### Searching among crystals that contain tantalum for a given density of states near the Fermi level

We have 10 crystals that contain tantalum and want one with a density of states near the Fermi level of 1.50 states/eV per atom, allowing 0.05 states/eV per atom. Calculations with LDA+SOC in FLEUR MaX-R8.1 are made for one candidate at a time. The crystal structures used here had been relaxed beforehand with r2SCAN.

The table below lists the mean atomic mass of each candidate, which is already known.

| candidate | structure | mean atomic mass (u) |
|---|---|---|
| HfTaC2 | P4/mmm | 96 |
| TaS | NiAs type | 107 |
| Ti2Ta3 | I4/mmm | 128 |
| Ta3Mo2 | I4/mmm | 147 |
| TiTaC2 | P4/mmm | 63 |
| Ta2WMo3 | P4/mmm | 139 |
| Ta3Nb2 | I4/mmm | 146 |
| TiTa2Mo3 | P4/mmm | 116 |
| TaSi2 | I4/mmm | 79 |
| Ta2NbMo3 | P4/mmm | 124 |

For crystals that contain tantalum, earlier results suggest that mean atomic mass and density of states near the Fermi level mostly rise together. A candidate with a higher mean atomic mass is therefore likely to have a higher density of states near the Fermi level, and we choose accordingly.

1. Starting with HfTaC2, we obtain 0.28 states/eV per atom.
2. Too low, then, and so the next candidate should have a higher mean atomic mass. We take Ta3Nb2 (146 u) and find 1.51 states/eV per atom.

This is the crystal we were looking for, and the search ends here after two runs.